Selecting among films with (100) faces by ionisation energy

Out of 11 films with (100) faces, one with an ionisation energy of 6.310 eV is wanted, within 0.100 eV. The ionisation energy of each candidate is calculated separately, with PBE0@PBE in GPAW. Before these calculations, the structures were relaxed with PBEsol. Earlier calculations give the band gap of each candidate, as listed below.

\begin{tabular}{lrrr}
\hline
candidate & crystal structure & film & band gap (eV) \\
\hline
ZnCl2(100) & Pna2\_1 & 6.4 Å & 6.703 \\
YPO4(100) & – & 10 Å, O at the surface & 7.560 \\
Li3PS4(100) & I-42m & 8.3 Å & 3.962 \\
Al2InAsP2(100) & Imm2 & 6.0 Å & 1.798 \\
Si2Ge2SbN3O2(100) & – & 10 Å, Sb at the surface & 2.730 \\
Al4N3F3(100) & C2 & 4.1 Å & 2.408 \\
AlBN2(100) & Pmn2\_1 & 9.9 Å & 4.782 \\
Ga5SbAs4(100) & Imm2 & 6.1 Å & 1.310 \\
Al2GaP2N(100) & Imm2 & 3.6 Å & 2.882 \\
GaPO4(100) & I-4 & 4.9 Å & 5.689 \\
BaPbH2Cl2(100) & – & 9 Å, Pb at the surface & 3.631 \\
\hline
\end{tabular}

The selection is guided by a trend seen in earlier results for films with (100) faces: a larger band gap mostly comes with a higher ionisation energy. We start with YPO4(100), which gives 8.976 eV. The result is above the target. We therefore move to a crystal with a smaller band gap, namely Li3PS4(100) (3.962 eV), which gives 6.861 eV. A linear estimate from the last two results places the target near a band gap of 3.025 eV. The closest remaining candidate is Al2GaP2N(100) (2.882 eV), which gives 6.308 eV. With this result, the search for a crystal near 6.310 eV is complete.